**Finding the biaxial strain in the (001) plane that gives Al4CoNiPt2 (Amm2) its wanted density of states near the Fermi level**

The task: find the biaxial strain in the (001) plane that gives Al4CoNiPt2 (Amm2) a density of states near the Fermi level of 0.500 states/eV per atom, within 0.006 states/eV per atom. We use PBE in VASP. We use crystal structures that PBEsol relaxed beforehand. The available runs use 0, +1.5, +3 and +4.5 %, and nothing lies in between.

A first run at 0 % returns 0.450 states/eV per atom. The search starts at the end of the available range, but the value there is too low. As a result, every remaining candidate lies on one side, and +3 % comes next. It yields 0.543 states/eV per atom. The last two runs, joined by a straight line, point to about +1.6 %. At +1.5 %, the nearest available setting, we find 0.503 states/eV per atom. This meets the target: at +1.5 %, the value is 0.503 states/eV per atom. In total, the search needs three runs.

We now gather the runs described so far into one table, keeping the order in which they are carried out.

```
strain (%)  DOS within 0.2 eV of the Fermi level (states/eV per atom)
0                                                               0.450
3                                                               0.543
1.5                                                             0.503
```